**Matching a target formation energy within crystals that contain aluminium**

The search covers 11 crystals that contain aluminium for a formation energy of -1.1536 eV/atom, within 0.0900 eV/atom. Each candidate is run separately with SevenNet-0 in SevenNet.

Known mean atomic mass of the candidates:

```
candidate,mean atomic mass (u)
Al3Ga4InN8 (Cm),36.7
Al2GeSe (I-42d),51.4
Sc4Al2GaInN8 (Cmmm),33.1
Al8Cu3Rh (C2),42.5
AlRu2Mo (P4/mmm),81.3
Al2SbP (Ima2),51.7
Sc2Al3InCu3O12 (Cm),31.8
PrAl2Ag2 (P4/nmm),82.1
MnZnAl9Mo (P-6m2),38.3
NbAlO4 (P-42_1m),30.6
MgAl2O4 (spinel),20.3
```

The choice is guided by earlier results for crystals that contain aluminium: a higher mean atomic mass has mostly come with a higher formation energy.

1. AlRu2Mo comes first. Its formation energy is -0.4277 eV/atom.
2. To come down, the next choice is Al2SbP, whose mean atomic mass of 51.7 u is lower. It gives -0.3452 eV/atom.
3. Al2SbP breaks the rule of thumb and moves away from the target. Since mean atomic mass is not all that counts, the search goes on. To come down, the next choice is Al3Ga4InN8, whose mean atomic mass of 36.7 u is lower. It gives -0.7651 eV/atom.
4. A straight line through the last two results puts the target at a mean atomic mass of about 22.8 u. Of those left, MgAl2O4 comes nearest (20.3 u) and gives -3.0149 eV/atom.
5. From the last two results, a straight line points to a mean atomic mass near 33.9 u. Sc4Al2GaInN8 is nearest among those left, with 33.1 u, and gives -1.2117 eV/atom.

This crystal is the one the search was looking for.